Let us find, among 10 crystals of space group P2_1/m, one whose density is 3.83 g/cm³ within 0.20 g/cm³. We calculate the candidates one by one with PBE in VASP 6.6.1. To guide the choice, we use the mean atomic mass, which is known for all candidates:

```json
[
  {"candidate": "ZrTiS4", "mean atomic mass (u)": 44.6},
  {"candidate": "CuAg2Sn", "mean atomic mass (u)": 99.5},
  {"candidate": "CoPtSi2", "mean atomic mass (u)": 77.5},
  {"candidate": "ZrHfPdP", "mean atomic mass (u)": 101.8},
  {"candidate": "Hf2CoP", "mean atomic mass (u)": 111.7},
  {"candidate": "NbV", "mean atomic mass (u)": 71.9},
  {"candidate": "Ni2TeO", "mean atomic mass (u)": 65.2},
  {"candidate": "ZrHfPtP", "mean atomic mass (u)": 123.9},
  {"candidate": "ZrHfNiP", "mean atomic mass (u)": 89.8},
  {"candidate": "ZrHfCoP", "mean atomic mass (u)": 89.9}
]
```

Among crystals of space group P2_1/m, a higher mean atomic mass has mostly gone with a higher density in earlier results, which tells us where to look.

The first candidate is CoPtSi2. Its density comes out as 9.53 g/cm³. That's above the target. Next is ZrTiS4, whose mean atomic mass is lower at 44.6 u, and it gives 3.85 g/cm³. The result is close enough, so the search can stop here with this crystal.